## Adjusting share of S replaced by Se to reach a target mean nearest-neighbour distance in ZnCd4S5 (Cm)

This search finds the share of S replaced by Se that brings the mean nearest-neighbour distance of ZnCd4S5 (Cm) to 2.53 Å, with a tolerance of 0.01 Å. All runs were done with Stillinger-Weber in LAMMPS 22 Jul 2025. Keep in mind that the calculations are available at 0, 20, 60, 80 and 100 % and at no other settings.

The first run, at 100 %, gives 2.56 Å.
Starting from an extreme setting, the first result was too high. Settings on that side are exhausted by definition, so we move inward to 80 %. The result there is 2.53 Å.
That meets the target within the tolerance, which ends the search after two runs.